The task is to find which of 11 crystals of space group P3m1 that contain silver has a formation energy of 0.24 eV/atom, within 0.02 eV/atom. The formation energy is calculated for one candidate at a time, with PBEsol in the unnamed code.

Earlier calculations supply the volume per atom. The table gives it for every candidate.

```
candidate  volume per atom (Å³)
Li3Ag3AsN                14.611
CoCu2Ag                  12.611
AgAuPdSn2                20.104
Li3Ag3AsP                16.284
AlCuAg2                  15.079
NiCuAg                   12.881
CuAgRu                   13.848
InAg                     20.360
GaAgSe2                  21.322
CuAgRh                   13.883
LaAgTeO                  25.116
```

Earlier results for crystals of space group P3m1 that contain silver show a trend. Those with a larger volume per atom mostly have a lower formation energy. This guides the choice. The rule applies only to crystals of space group P3m1 that contain silver.

1. The opening candidate is AgAuPdSn2, with a result of −0.18 eV/atom.
2. The result is too low. Next comes Li3Ag3AsP, with a smaller volume per atom of 16.284 Å³. Its value is −0.33 eV/atom.
3. The value for Li3Ag3AsP lies further off than before. Other things besides the volume per atom matter. The search proceeds. Since the value is too low, the next candidate should have a smaller volume per atom. I take CoCu2Ag (12.611 Å³), which yields 0.24 eV/atom.

The match is found. The search ends here, after three runs.